Locating the biaxial strain in the (10-10) plane at which Ga2TeS (R-3m) attains a prescribed Fermi velocity

Calculations with r2SCAN in the unnamed code are used to determine the biaxial strain in the (10-10) plane at which Ga2TeS (R-3m) attains a Fermi velocity of 8.425 ×10⁵ m/s, to within 0.010 ×10⁵ m/s. Only the settings -1, -0.5, 0, +0.5 and +1 % are open to calculation, which means that the value in question has to be located within this fixed set.

Starting at 0 %, one obtains 8.394 ×10⁵ m/s. This is too low, and since a single run does not show which way to go, a second run is made at +1 %. It gives 8.255 ×10⁵ m/s. Going the other way, since the last step led away from the target, we try -0.5 % and obtain 8.430 ×10⁵ m/s. With this value inside the tolerance, the search comes to an end.